**Cadmium-doped crystals that contain palladium: selection by substitution energy**

Among 8 cadmium-doped crystals that contain palladium, a crystal is sought whose substitution energy is 0.274 eV, within 0.050 eV. Each candidate is calculated in turn with PET-MAD-S 1.6, using UPET 0.3.1. For each candidate, previous calculations provide the change in volume per atom, as shown below.

| candidate | crystal structure | defect | change in volume (%) |
|---|---|---|---|
| InPd | R-3m | Cd-doped, cell of 32 atoms | -0.264 |
| AlPd | P2_13 | Cd-doped, cell of 32 atoms | 1.458 |
| Pd2Si | I4/mmm | Cd-doped, +1.5% biaxial strain in the (001) plane, cell of 24 atoms | 1.436 |
| InPd3 | I4/mmm | Cd-doped, cell of 32 atoms | -0.119 |
| In7Pd3 | Im-3m | Cd-doped, cell of 40 atoms | -0.149 |
| Pd5GeSn | P4/mmm | Cd-doped, cell of 28 atoms | -0.081 |
| ZnAl4Pd | I422 | Cd-doped, cell of 24 atoms | 2.742 |
| AuPd | R-3m | Cd-doped, +0.8% biaxial strain in the (0001) plane, cell of 32 atoms | -0.054 |

Within cadmium-doped crystals that contain palladium, earlier data show that crystals with a larger change in volume per atom mostly also have a higher substitution energy. This is used to direct the search.

The calculation for Cd-doped Pd2Si, the first candidate, gives a substitution energy of 2.142 eV. Since the result is too high, Cd-doped InPd is chosen next for its smaller change in volume per atom of -0.264 %. The result is 0.262 eV. This crystal fulfils the requirement. No further candidates are examined.